The task is to find the pressure at which Al5GaAs3P3 (P3m1) has a lattice parameter a of 3.92 Å, within 0.01 Å, using PBEsol in Quantum ESPRESSO 7.5. The choice is limited to 0, 1, 2 and 4 GPa, since runs are possible only there.

The first result, at 0 GPa, is 3.94 Å.

The value so far is too high. Since pressure usually shortens the lattice parameters, the next setting is 2 GPa, which gives 3.90 Å.

By a straight line through the last two points the target lies at about 1.0 GPa. The run at 1 GPa, nearest to it, gives 3.92 Å.

That is close enough to 3.92 Å. The search needed three runs in all.

The complete set of runs, in chronological order, is given in the table.

| pressure (GPa) | a (Å) |
|---|---|
| 0 | 3.94 |
| 2 | 3.90 |
| 1 | 3.92 |